We searched for the share of Ti replaced by Zr at which the density of Sc4Ti3O12 (R-3) equals 4.186 g/cm³ to within 0.030 g/cm³. All runs used rigid-ion Morse as implemented in LAMMPS 22 Jul 2025. The accessible settings are restricted to 0, 33.3, 66.7 and 100 %.

We started at 66.7 % and obtained 4.505 g/cm³.
The result exceeded the target. A second run at 100 % was needed to see which way to move, and it gave 4.650 g/cm³.
The last change moved away from the target. We therefore turned to 0 %, on the other side, and obtained 4.112 g/cm³.
Because the target lies between the results for 0 % and 66.7 %, we chose 33.3 % in between. This run gave 4.281 g/cm³.
The search ends without a suitable setting. The neighbouring settings 0 % and 33.3 % bracket the target of 4.186 g/cm³. Both results lie outside the tolerance. The nearer result is 4.112 g/cm³, obtained at 0 %. Linear interpolation places the target at about 15 %.

The runs described in this section are listed below in the order of execution.

```
share replaced (%)  density (g/cm³)
66.7                          4.505
100                           4.650
0                             4.112
33.3                          4.281
```